Here the goal is a density of 13.14 g/cm³ for Fe2PdPt (Cmmm), within 0.02 g/cm³, and the setting to vary is pressure. All runs use PBEsol in CP2K 2026.2. The available runs are at 0, 2, 4, 6 and 8 GPa, and computing at any other setting was not possible.

The first run, at 0 GPa, gives 12.74 g/cm³. Given that pressure raises the density and that the result is too low, 2 GPa is next. That run returned 12.86 g/cm³. The last two results, joined by a straight line, hit the target at roughly 6.7 GPa. So next is 6 GPa, giving 13.08 g/cm³. Based on a straight line through the previous two runs, about 7.1 GPa should do it. Running at 8 GPa, the nearest option, gives 13.19 g/cm³. Neither 6 GPa nor 8 GPa gets within tolerance, although 13.14 g/cm³ lies between their results and no setting sits between them. Best of the two is 8 GPa with 13.19 g/cm³. Linear interpolation suggests the target corresponds to about 7.1 GPa.